Here 16 films with (11-20) faces that contain sulfur are checked one at a time for an ionisation energy of 5.775 eV, to within 0.050 eV, using PBEsol in Quantum ESPRESSO.

We have the band gap for all candidates from earlier calculations. They are listed here.

| candidate | crystal structure | film | band gap (eV) |
|---|---|---|---|
| Zn3Te2S(11-20) | P3m1 | 6.2 Å | 1.70 |
| NaBiS2(11-20) | – | 8 Å, Bi at the surface | 1.77 |
| MgZn3CdS5(11-20) | R3m | 7.8 Å | 2.39 |
| Zn2SeS(11-20) | R3m | 7.8 Å | 2.17 |
| Mg3Hg2SeS4(11-20) | R3m | 4.1 Å | 2.03 |
| Zn3Cd2SeS4(11-20) | R3m | 4.0 Å | 2.32 |
| Ga4CdSb4S(11-20) | R3m | 4.3 Å | 1.17 |
| Pb2TeS(11-20) | P3m1 | 8.6 Å | 0.60 |
| InCuSeS(11-20) | P3m1 | 8.0 Å | 0.55 |
| Zn3HgS4(11-20) | P3m1 | 9.6 Å | 1.64 |
| Cd2Pb3Te2S3(11-20) | R3m | 4.2 Å | 1.74 |
| Mg2SeS(11-20) | R-3m | 7.5 Å | 1.52 |
| InCuTeS(11-20) | R3m | 8.4 Å | 0.17 |
| ZnHgS2(11-20) | P3m1 | 3.9 Å | 2.19 |
| BeCdSeS(11-20) | R3m | 3.9 Å | 2.79 |
| LiScS2(11-20) | P-6m2 | 17.4 Å | 1.20 |

Earlier results for films with (11-20) faces that contain sulfur show that those with a larger band gap mostly have a higher ionisation energy. We use this to choose the next candidate.

The search opens with InCuTeS(11-20), whose ionisation energy is 4.847 eV. That is too low, so next is a crystal with a larger band gap. This is LiScS2(11-20), at 1.20 eV, and it gives 5.033 eV. The value falls short, so we pick Zn2SeS(11-20), with a larger band gap of 2.17 eV. Its result is 5.869 eV. Drawing a straight line through the last two results, the target should lie near a band gap of 2.06 eV. The closest remaining candidate is Mg3Hg2SeS4(11-20) (2.03 eV), which gave 5.815 eV. That fits the target of 5.775 eV. The crystal is found after four runs.